For K2HgO2 (I4/mmm), which biaxial strain in the (110) plane gives a minimum direct gap of 2.431 eV, to within 0.006 eV? Calculations with PBE, run in VASP, will tell us. The crystal structures had been relaxed with PBEsol before these calculations were carried out. The set of available settings is limited to -3, -2, -1 and 0 %.

The first run, at 0 %, gives 2.350 eV. At the extreme setting the value is too low. With no setting further out to try, the search has to continue on the opposite side, and −1 % is the next candidate. Its result is 2.390 eV. A linear estimate from the last two runs puts the target at about −2.0 %. The nearest setting we can use is −2 %, giving 2.429 eV. This result is close enough to the target, so no further runs are needed.